The question was what share of Na replaced by Li brings the lattice parameter a of NaI (rock salt) to 5.893 Å, give or take 0.030 Å. I searched for the answer with PBEsol in the unnamed code. Any run I do has to be at one of 0, 25, 75 and 100 %, as no other settings are possible.

At 0 %, the first result was 6.403 Å. The value from my first run was too high, and that run had used the last setting available in that direction. That left one side only, so I tried 25 % and got 6.298 Å.

That moved toward the target, though not enough. I continued to 75 % and got 6.052 Å. The last step went the right way but not far enough, so I went on to 100 %. It gave 5.902 Å. This meets the target of 5.893 Å within the tolerance, and I ended the search after four runs.

I have put all of these runs in a table below, in the order they were done.

| share replaced (%) | a (Å) |
|---|---|
| 0 | 6.403 |
| 25 | 6.298 |
| 75 | 6.052 |
| 100 | 5.902 |